The question addressed is which biaxial strain in the (001) plane brings the effective electron mass of CeO2 (fluorite) to 2.859 mₑ, within 0.010 mₑ. Answers are obtained from PBEsol calculations carried out in CP2K. Within this study, a crystal can be evaluated at 0, +0.75, +1.5 and +2.25 % only.

A first calculation is made at +1.5 % and returns 2.826 mₑ. As the result falls short of the target and its dependence on the setting is not yet known, a second point is taken at +2.25 %, which gives 2.884 mₑ. The adjacent settings +1.5 % and +2.25 % enclose the target of 2.859 mₑ between their results, and no further setting lies between them. Neither result is within the tolerance. The closest result is that of +2.25 %, 2.884 mₑ, and a straight line between the two reaches the target near +1.93 %.